Calculations with SevenNet-l3i5, run in SevenNet 0.13.0, can tell us at which biaxial strain in the (010) plane the maximum zone-centre phonon frequency without LO shift of FeSe2 (Pnnm) comes to 318.41 cm⁻¹, within a tolerance of 0.90 cm⁻¹. The calculations can only be carried out at a fixed set of settings, namely -1, 0, +1 and +2 %.

The first run, at 0 %, gives 312.86 cm⁻¹. That is too low, and a single run does not show which way to move, so a second run is made at -1 %. It gives 318.89 cm⁻¹. This is close enough to the target of 318.41 cm⁻¹, so the search stops after two runs.